The biaxial strain in the (001) plane at which HBr (Cmc2_1) reaches the target in-plane stress

This search looks for the biaxial strain in the (001) plane at which the in-plane stress of HBr (Cmc2_1) equals −0.31 GPa, with a tolerance of 0.03 GPa. The calculations are done with rev-vdW-DF2 in VASP. Only the settings -2.4, -1.2, +1.2 and +2.4 % can be computed.

At −1.2 %, the starting point, the result is −0.14 GPa.

So far the result is too high. It is known that more stretching needs more tensile stress. The search therefore moves to −2.4 %, which gives −0.30 GPa.

With the target at −0.31 GPa, the result falls within the tolerance. The search therefore stops.